Which of 12 crystals that contain bromine has a band gap of 3.74 eV, to within 0.20 eV? Each candidate is calculated in turn with PBE+D3 in Quantum ESPRESSO. The crystal structures were relaxed beforehand with PBE+D3(BJ).

For each candidate, the mean atomic mass is known in advance:

```
candidate  structure  mean atomic mass (u)
Bi2IBr            Cm                   156
LaBr2       P6_3/mmc                   100
Cd2AsBr          R3m                    95
Mg2BrCl3        P3m1                    39
Mg2IBr3         P3m1                    69
Zn2BrCl3        P3m1                    53
Cd2SbBr         P3m1                   107
CaHBr         P4/nmm                    40
AuBr        I4_1/amd                   138
CdHgBr4        P-4m2                   105
SbBr3           C2/m                    90
AgAuBr2O8        R3m                    49
```

Earlier results for crystals that contain bromine show that those with a higher mean atomic mass mostly have a smaller band gap, which guides the choice of candidate. First, SbBr3 is calculated: 2.18 eV. Since this lies below the target, the next candidate is Zn2BrCl3, with a lower mean atomic mass of 53 u. It gives 3.22 eV. The value is below the target. The next candidate has a lower mean atomic mass: CaHBr, at 40 u, which gives 3.87 eV. That matches the target of 3.74 eV, and the search stops after three runs.